## The volume per atom of crystals of space group C2/m and the search for a target value

Which of 16 crystals of space group C2/m has a volume per atom of 10.81 Å³, within 0.40 Å³? To answer this, the volume per atom was calculated one candidate at a time using PBE+U in VASP 6.6.1.

The mean atomic mass of every candidate is already known and is listed in the table below.

```
candidate    mean atomic mass (u)
K2Ta4V2O13                  52.95
Cr2Ni2O7                    30.31
Li3Mn2AgO6                  27.88
Li3TiCr3O8                  23.51
Rb2K2Co3O6                  40.15
Sr6MnRu2O12                 46.42
MgV4Ni3O12                  29.81
VAg5F8                      53.02
EuAlBrO2                    58.17
CrFe3Ag3O8                  44.74
Gd2Ga2Ge5                   90.79
Mn3Fe4AgO12                 34.40
K2Co2Sb2O7                  42.43
Li3Fe2CoO6                  23.95
Sr2VIrO6                    51.44
V2Mn9CrO16                  32.30
```

Previous results for crystals of space group C2/m reveal a tendency for a higher mean atomic mass to accompany a larger volume per atom, and the candidates were chosen with this in mind. Starting with Sr2VIrO6, the volume per atom comes out as 12.15 Å³. Since the result is too high, I chose a crystal with a lower mean atomic mass next, namely CrFe3Ag3O8 (44.74 u), and it gives 13.36 Å³. Against the rule of thumb, CrFe3Ag3O8 moved the result further from the target, which shows that the mean atomic mass alone does not decide the outcome, and the search goes on. Because the last result is too high, Mn3Fe4AgO12 was taken next, as its mean atomic mass of 34.40 u is lower, and the calculation gives 10.65 Å³. With a result of 10.65 Å³, Mn3Fe4AgO12 meets the target of 10.81 Å³, and the search was completed in three runs.